At what thickness of a film with (110) faces does the mean nearest-neighbour distance of ZnTe (zinc blende) come to 2.553 Å, within 0.002 Å? This is answered by calculations with PBEsol, carried out in the unnamed code. The settings covered by the runs are 4.3, 8.6, 13 and 17.3 Å. No other settings can be checked with this data.

Starting at 13 Å, the calculation gives 2.594 Å. That is too high, but one result alone does not tell which way to move. So the next run is at 17.3 Å, which gives 2.601 Å. This step went the wrong way. Trying 8.6 Å, on the other side, gives 2.583 Å. Since the last step did not go far enough, 4.3 Å is tried next, and it gives 2.554 Å. This is within the tolerance, and the search ends after four runs.